**Matching a required maximum zone-centre phonon frequency without LO shift within a set of crystals that contain chromium**

Calculations with r2SCAN in VASP are used to find which of 15 crystals that contain chromium has a maximum zone-centre phonon frequency without LO shift of 551 cm⁻¹, within 20 cm⁻¹. They are made for one candidate at a time. Previous calculations provide the mean nearest-neighbour distance for all candidates. They are shown in the table that follows.

```json
[
  {"candidate": "Cr2C (CdI2 type)", "mean nearest-neighbour distance (Å)": 1.95},
  {"candidate": "Cr2Al (I4/mmm)", "mean nearest-neighbour distance (Å)": 2.44},
  {"candidate": "KCrO2 (R-3m)", "mean nearest-neighbour distance (Å)": 2.19},
  {"candidate": "Cr2CdS4 (spinel)", "mean nearest-neighbour distance (Å)": 2.43},
  {"candidate": "CrCuS2 (R3m)", "mean nearest-neighbour distance (Å)": 2.28},
  {"candidate": "CrBO3 (R-3c)", "mean nearest-neighbour distance (Å)": 1.50},
  {"candidate": "MgCr2S4 (spinel)", "mean nearest-neighbour distance (Å)": 2.42},
  {"candidate": "Cr2Ga (I4/mmm)", "mean nearest-neighbour distance (Å)": 2.44},
  {"candidate": "CrIr3 (Cu3Au type)", "mean nearest-neighbour distance (Å)": 2.70},
  {"candidate": "CrAgO2 (R-3m)", "mean nearest-neighbour distance (Å)": 2.02},
  {"candidate": "CrSi2 (P6_422)", "mean nearest-neighbour distance (Å)": 2.45},
  {"candidate": "Cr3GaN (Pm-3m)", "mean nearest-neighbour distance (Å)": 2.06},
  {"candidate": "CrAl3 (Cu3Au type)", "mean nearest-neighbour distance (Å)": 2.75},
  {"candidate": "CrCo2Ge (Heusler)", "mean nearest-neighbour distance (Å)": 2.46},
  {"candidate": "ZrCrN2 (P4/mmm)", "mean nearest-neighbour distance (Å)": 2.21}
]
```

In earlier results for crystals that contain chromium, the crystals whose mean nearest-neighbour distance is larger mostly have a maximum zone-centre phonon frequency without LO shift that is lower. This trend guides the choice.

We begin with CrCuS2 and obtain 409 cm⁻¹. Since the value is too low, the next candidate is Cr3GaN, with a smaller mean nearest-neighbour distance of 2.06 Å. Its result is 695 cm⁻¹. Joining the last two results by a straight line, we expect the target at a mean nearest-neighbour distance of about 2.17 Å. Among those left, KCrO2 (2.19 Å) is nearest and gives 561 cm⁻¹. This crystal satisfies the search, which ends here after three runs.